We sought the biaxial strain in the (0001) plane at which the maximum zone-centre phonon frequency without LO shift of NbS (NiAs type) reaches 388.32 cm⁻¹, within 0.80 cm⁻¹, using PBEsol calculations in Quantum ESPRESSO. Within this study, runs can be made at 0, +1, +2 and +3 % and at no other setting.

Our initial setting of 0 % gives 398.79 cm⁻¹.
+1 % was tried next, because the first run, made at the end of the range of settings, gave a value that was too high and left candidates on one side only. It gave 393.74 cm⁻¹.
A straight line through the last two runs reaches the target at about +2.1 %. The nearest available setting, +2 %, gives 388.27 cm⁻¹.
The result agrees with the target of 388.32 cm⁻¹ within the tolerance, so the search stopped here.